### Screening lead-doped crystals by substitution energy

Our goal is a substitution energy of 2.579 eV, within 0.200 eV, among 14 lead-doped crystals. We compute the substitution energy of one candidate after another with r2SCAN in VASP 6.6.1.

The table lists the distance to the site's neighbours of every candidate, taken from earlier calculations.

```
candidate   crystal structure                      defect  mean distance to neighbours (Å)
Rh                        fcc  Pb-doped, cell of 27 atoms                             2.76
InRh                CsCl type  Pb-doped, cell of 32 atoms                             2.79
Zr4Ti4N5                P-4m2  Pb-doped, cell of 26 atoms                             2.74
Ga2InAs2P                P3m1  Pb-doped, cell of 24 atoms                             2.69
InSnO4                  I-4m2  Pb-doped, cell of 30 atoms                             2.15
Sc2GaInO6                  R3  Pb-doped, cell of 40 atoms                             2.31
Al3GaAs2P2                 Pm  Pb-doped, cell of 32 atoms                             2.71
ScTiN2                 P4/mmm  Pb-doped, cell of 32 atoms                             2.26
Ti3Sn                P6_3/mmc  Pb-doped, cell of 24 atoms                             2.97
Zr2Ag                  I4/mmm  Pb-doped, cell of 27 atoms                             3.18
HfTa2Nb3N6               Amm2  Pb-doped, cell of 24 atoms                             2.45
Al3InP4                 P-4m2  Pb-doped, cell of 32 atoms                             2.68
TaNb3P4                    C2  Pb-doped, cell of 32 atoms                             2.72
Al5Mo                  P6_322  Pb-doped, cell of 36 atoms                             2.87
```

Earlier results for lead-doped crystals show that those with a larger distance to the site's neighbours mostly have a lower substitution energy. We use this to guide the choice.

The first candidate is Pb-doped HfTa2Nb3N6. It gives 6.053 eV. We need a lower value, so we choose Pb-doped Al5Mo, with a larger distance to the site's neighbours of 2.87 Å. Its result is 2.455 eV. With this crystal the search is complete after two runs, since it is the one we are looking for.